**Which number of layers gives CdI2 (P-3m1) the wanted band gap**

Here is how I found the number of layers at which CdI2 (P-3m1) has a band gap of 2.319 eV, to within 0.010 eV. All runs were done with PBE in FLEUR. The crystal structures themselves had been relaxed beforehand with PBE+D3(BJ). Runs are possible only at 1, 2, 3 and 4 layers, so that is the set of settings to choose from.

At 4 layers, the first calculation came out at 2.194 eV.

Because the run at the end of the range already gave too low a value, the remaining candidates all lay on one side of it. Of those, 2 layers was next, and it gave 2.324 eV.

Since this lies within the tolerance, the search was complete after two runs.